## Searching over the pressure for a target density in Ba2ZrSnO6 (Fm-3m)

The task is to find the pressure at which Ba2ZrSnO6 (Fm-3m) has a density of 6.946 g/cm³, within 0.020 g/cm³. The calculations are carried out with PBEsol in VASP. Calculations can only be run at the following settings: 0, 2, 4, 6 and 8 GPa.

At 0 GPa, the first calculation gives 6.742 g/cm³. The current value is too low, and pressure raises the density. This points towards 4 GPa, where the result is 6.904 g/cm³. The direction was right but the step too short, so we continue to 8 GPa, which gives 7.054 g/cm³. A straight line through the last two runs reaches the target at about 5.1 GPa. The nearest available setting is 6 GPa, which gives 6.980 g/cm³. Between 4 GPa and 6 GPa the result passes through 6.946 g/cm³, but neither setting gives a value within the tolerance. The nearer one is 6 GPa, with 6.980 g/cm³. On a straight line between the two results, the target would sit at approximately 5.1 GPa.